Calculations with PBE (ABINIT) were used to establish which share of Cl replaced by Br brings the volume per atom of CsGeCl3 (R3m) to 35.13 Å³, with a tolerance of 0.20 Å³. Runs are restricted to 0, 33.3, 66.7 and 100 %.

Starting at 100 %, the calculation yields 37.87 Å³. Here the opening run sat at a limit of the range and came out too high. The search therefore turns to the remaining side, where 33.3 % gives 35.22 Å³. Since this is within the tolerance, no further runs are needed, and the search is complete after two runs.